Which of 9 films with (11-20) faces has an ionisation energy of 5.185 eV, within 0.030 eV? We calculate the ionisation energy with PBE+D3(BJ) in CP2K, one candidate at a time. Before these calculations, we relax the crystal structures with LDA. Earlier calculations give the band gap of each candidate, as the following table lists.

| candidate | crystal structure | film | band gap (eV) |
|---|---|---|---|
| Al4C3(11-20) | R-3m | 8.3 Å | 0.940 |
| ZnTe(11-20) | wurtzite | 8.5 Å | 2.293 |
| ZnSiN2(11-20) | R3m | 4.5 Å | 1.007 |
| GaInSb2(11-20) | R3m | 4.4 Å | 1.072 |
| LiBSe2(11-20) | P3m1 | 3.5 Å | 2.288 |
| Hg3TeS2(11-20) | P3m1 | 8.5 Å | 0.745 |
| Cd2TeS(11-20) | P3m1 | 6.5 Å | 1.937 |
| Hg2TeSe(11-20) | P3m1 | 4.4 Å | 1.617 |
| La2AlGaO6(11-20) | R-3 | 10.8 Å | 3.433 |

Earlier results for films with (11-20) faces show that those with a larger band gap mostly have a higher ionisation energy. This guides the choice of candidates.

We begin with Al4C3(11-20), which gives 4.633 eV.

Since the result falls short of the target, the next candidate has a larger band gap. We take Cd2TeS(11-20) (1.937 eV) and find 5.547 eV.

A straight line through the last two results puts the target at a band gap of about 1.542 eV. Among the remaining candidates, Hg2TeSe(11-20) comes nearest (1.617 eV), and it gives 5.190 eV.

With this crystal the search reaches its goal. It takes three runs in all.